At which pressure does Al5Cu4Ag3 (Cmm2) have a lattice parameter b of 8.70 Å? We accept a deviation of 0.02 Å. The calculations use EAM in LAMMPS. Only the settings 0, 5, 10 and 20 GPa can be used for the runs.

Run 1 is at 20 GPa. We get 8.30 Å. So far the result is too low. We use a known fact here: pressure usually shortens the lattice parameters. This points to 5 GPa, which gives 8.60 Å. A straight line through the last two runs reaches the target at about 0.0 GPa. The nearest available setting is 0 GPa. It gives 8.70 Å. The result is within the tolerance. The search is done.